## Reaching a set volume per atom in LiInI2Br2 (P2/m) by adjusting the biaxial strain in the (100) plane

For LiInI2Br2 (P2/m), the biaxial strain in the (100) plane is varied until the volume per atom reaches 31.384 Å³ within 0.090 Å³. Each run is a PBE+D3(BJ) calculation in GPAW. Results are available for -1, 0, +1 and +2 %, and nowhere in between.

At 0 %, the starting run gives 30.776 Å³. It is known that stretching a crystal usually gives it more volume. With the current value too low, the next setting is +2 %, and it gives 31.674 Å³. Drawing a straight line through the last two results puts the target near +1.4 %. The closest setting on offer, +1 %, gives 31.223 Å³. No setting meets the tolerance. The target of 31.384 Å³ lies between the results for +1 % and +2 %, which are neighbouring settings, but neither is close enough. The closer one is +1 %, with 31.223 Å³. A straight line between the two results reaches the target at about +1.4 %.

The table below lists every run described above, in the order in which they were made.

| strain (%) | volume per atom (Å³) |
|---|---|
| 0 | 30.776 |
| 2 | 31.674 |
| 1 | 31.223 |